To identify a crystal with a transverse speed of sound of 7.0 km/s (tolerance 0.2 km/s) among 16 crystals that contain carbon, PET-MAD-S 1.6 calculations were run in UPET 0.3.1 for one candidate at a time.

Previously calculated values of the volume per atom for the candidates are summarised below.

| candidate | structure | volume per atom (Å³) |
|---|---|---|
| SiCN2 | Pmn2_1 | 8.911 |
| ZrHfC2 | P4/mmm | 12.832 |
| Zr4CN3 | Pm-3m | 12.371 |
| Si4Ge5Sn2C | Cm | 21.347 |
| Ge5PbC6 | P3m1 | 12.936 |
| HfNb2C | P6_3/mmc | 16.147 |
| Si5C7 | C2 | 9.662 |
| Ca3Hf3Si2C2 | P-4m2 | 19.257 |
| TaWMoC2 | R3m | 12.015 |
| Si3Ge2PbC2 | Cmm2 | 17.012 |
| AlW3C2 | P6_3/mmc | 12.357 |
| NbWAsC | Pmma | 14.180 |
| Ta4CN | P312 | 13.552 |
| Ta2Si2Ge3C | Cmm2 | 16.558 |
| Hf3Nb2C5 | I4/mmm | 11.891 |
| Si5GePbC5 | Cm | 13.051 |

The choice was guided by earlier results for crystals that contain carbon, in which a larger volume per atom mostly went with a lower transverse speed of sound.

The initial candidate, AlW3C2, gave a transverse speed of sound of 3.0 km/s.

The value was below the target. A crystal with a smaller volume per atom, SiCN2 at 8.911 Å³, was calculated next and yielded 7.0 km/s.

This value agreed with the target of 7.0 km/s within the tolerance, and the crystal was taken as the one sought.